This search examines 10 crystals that contain gallium for a mean nearest-neighbour distance of 2.3628 Å, with a tolerance of 0.0200 Å. Each candidate is calculated individually with MS2, using GPAW 26.7.0.

The candidates are listed below together with their mean atomic mass, which is known beforehand.

```
candidate      structure  mean atomic mass (u)
AlGaIn2As4         P-42m                 78.25
GaP            NiAs type                 50.35
GaBP2              P-4m2                 35.62
GaP             wurtzite                 50.35
AlGa2P3            I-4m2                 43.23
Ga2CoRu          Heusler                 74.86
CeGa6Pd           P4/mmm                 83.11
TiGaAu      half-Heusler                104.85
Cs2AlGaS4             C2                 61.35
GaN             wurtzite                 41.87
```

In earlier results for crystals that contain gallium, the crystals with a higher mean atomic mass mostly also have a larger mean nearest-neighbour distance. The search makes use of this.

1. The first calculation, for Cs2AlGaS4, gives 2.6217 Å.
2. Since the result is too high, the search moves to a lower mean atomic mass. The candidate GaBP2, whose mean atomic mass is 35.62 u, gives 2.1164 Å.
3. As the result falls short of the target, the next candidate should have a higher mean atomic mass. GaP (NiAs type), at 50.35 u, is chosen and yields 2.5687 Å.
4. According to a linear estimate based on the last two results, the target corresponds to a mean atomic mass of about 43.64 u. AlGa2P3, at 43.23 u, is the closest candidate remaining and gives 2.3723 Å.

This result matches the target within the tolerance, so the crystal is the one being looked for. The search required four runs.